At which strain along [11-20] under uniaxial stress does the density of WMoSe2S2 (P3m1) come to 7.533 g/cm³, within 0.009 g/cm³? This was determined from PET-OMat-S+D3(BJ) calculations performed in UPET. Runs are available at -2, -1, 0, +1 and +2 % and at no other settings.

At 0 %, the initial run gave a value of 7.442 g/cm³. The value obtained so far was too low. Since stretching a crystal usually lowers its density, the next run used −2 %, which gave 7.532 g/cm³. With this value inside the tolerance, the search was concluded.